12 point defects in crystals that contain nitrogen are candidates. Target defect formation energy: 2.09 eV, within 0.20 eV. Each is calculated in turn with PBE in CP2K.

Maximum shift of a host atom for each candidate, from earlier calculations:

| candidate | crystal structure | defect | max. shift of a host atom (Å) |
|---|---|---|---|
| NbW2CN2 | P3m1 | W vacancy (next to 3 C and 3 N), cell of 23 atoms | 0.1 |
| Al3InN4 | Pm-3m | Al-on-In antisite, cell of 32 atoms | 0.1 |
| Sc2AlGaN4 | P4/mmm | Al-on-Sc antisite, cell of 32 atoms | 0.1 |
| ScAlGa2N4 | P-42m | Al-on-Sc antisite, cell of 32 atoms | 0.1 |
| Ge3N4 | I-43d | Li interstitial, cell of 29 atoms | 0.2 |
| AlGaIn2N4 | Cm | In-on-Ga antisite (site 1 of 2), cell of 32 atoms | 0.2 |
| ScAl2InN4 | P2/m | N vacancy (next to 3 Al, 1 In and 2 Sc), cell of 31 atoms | 0.3 |
| Ge2N2O | Cmc2_1 | O vacancy, cell of 29 atoms | 0.3 |
| SiGe4SnN8 | Pm | H interstitial, cell of 29 atoms | 0.8 |
| Si2GeN4 | Imma | Si vacancy (4-fold site), cell of 27 atoms | 0.4 |
| Al6PN5 | P3m1 | Al vacancy (site 1 of 6), cell of 35 atoms | 0.5 |
| GaInN2 | P3m1 | N vacancy (next to 1 Ga and 3 In), cell of 35 atoms | 0.2 |

Earlier results for point defects in crystals that contain nitrogen show that those with a larger maximum shift of a host atom mostly have a higher defect formation energy. This guides the choice. The first candidate, the O vacancy in Ge2N2O, gives 2.95 eV. The result is too high, so the Li interstitial in Ge3N4 follows, its maximum shift of a host atom smaller at 0.2 Å. Result 2.10 eV. This crystal meets the target of 2.09 eV within tolerance. Search ends.